### Selection of a crystal by mean nearest-neighbour distance among crystals that contain niobium

Among 15 crystals that contain niobium, one with a mean nearest-neighbour distance of 1.934 Å (tolerance 0.030 Å) is sought. Each candidate is calculated in turn at the vdW-DF-C09 level in SIESTA.

For all candidates the mean atomic mass is available in advance:

```
candidate,mean atomic mass (u)
Li2TaNbO6 (R3),38.4
NbMoO5 (Amm2),38.4
TaNbP2 (P-6m2),84.0
TiNbPb2O6 (P4/mmm),65.1
ScNbP2I2 (Pm),75.6
YNbO4 (C2/m),41.0
KYNb2O6 (I-42m),41.0
NbAgP2 (R-3m),65.7
Na2TaNbO6 (R3),41.6
NbWO4 (I-4m2),56.8
NbN (rock salt),53.5
NbSe2 (P6_3/mmc),83.6
TaNb2SbO10 (Pm),46.3
NbTe2 (CdI2 type),116.0
NbSeS (R3m),68.0
```

For crystals that contain niobium, earlier results indicate that a higher mean atomic mass mostly goes with a larger mean nearest-neighbour distance. The next candidate is chosen on this basis.

1. First run: Na2TaNbO6, with a mean nearest-neighbour distance of 2.020 Å.
2. Since the value is above the target, Li2TaNbO6 is chosen next for its lower mean atomic mass of 38.4 u. It yields 1.935 Å.

The result matches the target, which identifies this crystal as the one sought and ends the search.